I search for the pressure that gives Si5Ge6Pb (P3m1) a lattice parameter a of 4.0122 Å (tolerance 0.0020 Å), calculating with BEEF-vdW in VASP 6.6.1. Runs are possible at 0, 0.5, 1 and 1.5 GPa only, so I have to work with those points.

I start at 1.5 GPa, which gives 3.9922 Å. The last result is too low, and pressure usually shortens the lattice parameters. I therefore chose 1 GPa as the next setting. Result: 4.0025 Å. A straight line through the last two runs reaches the target at about 0.53 GPa. The nearest available setting is 0.5 GPa, which gives 4.0130 Å. Done: 0.5 GPa gives 4.0130 Å, close enough to 4.0122 Å. Total: three runs.